Problem: at which pressure does the lattice parameter a of TeBr2 (rutile) reach 7.46 Å, within 0.03 Å? We answer this with r2SCAN+D4 calculations in VASP 6.6.1. Calculations are available only at the following settings: 0, 1, 2 and 4 GPa.

At 0 GPa, the first result is 8.15 Å. Physics tells us that pressure usually shortens the lattice parameters. With the current value too high, the search moves to 1 GPa, which gives 7.84 Å. A straight line through the last two runs reaches the target at about 2.2 GPa. The nearest available setting is 2 GPa, which gives 7.67 Å. Fitting a straight line to the last two results puts the target at roughly 3.2 GPa. Running at 4 GPa, the nearest setting, gives 7.47 Å. Here the result meets the target within the tolerance, and the search is complete after four runs.

The table below lists every run described above, in the order in which it was made.

```json
[
  {"pressure (GPa)": 0, "a (Å)": 8.15},
  {"pressure (GPa)": 1, "a (Å)": 7.84},
  {"pressure (GPa)": 2, "a (Å)": 7.67},
  {"pressure (GPa)": 4, "a (Å)": 7.47}
]
```